We want the biaxial strain in its plane at which Sb2Se3 (single layer) has an electron affinity of 4.54 eV. A deviation of up to 0.02 eV is acceptable. The calculations use PBEsol in VASP. The calculations are limited to the settings 0, +1, +2 and +4 %.

At 0 %, the calculation gives 4.45 eV. A first result below the target at the outermost setting leaves only one direction open. The search therefore turns to +2 % and finds 4.62 eV.

The linear estimate is +1.1 %. Of the available settings, +1 % is nearest. It yields 4.54 eV. The result agrees with the target 4.54 eV within the tolerance. We stop after three runs.